At which biaxial strain in the (001) plane does the volume per atom of Ti3Al2Cu (P2/m) reach 16.251 Å³, within 0.030 Å³? Calculations with EAM in LAMMPS answer this. Calculations can only be carried out at the following settings: -1, 0, +1 and +2 %.

We start at 0 %. The result is 16.441 Å³. The value so far is too high. Since stretching a crystal usually gives it more volume, the next setting to try is -1 %, which gives 16.237 Å³. That result is close enough to 16.251 Å³, and the search stops after two runs.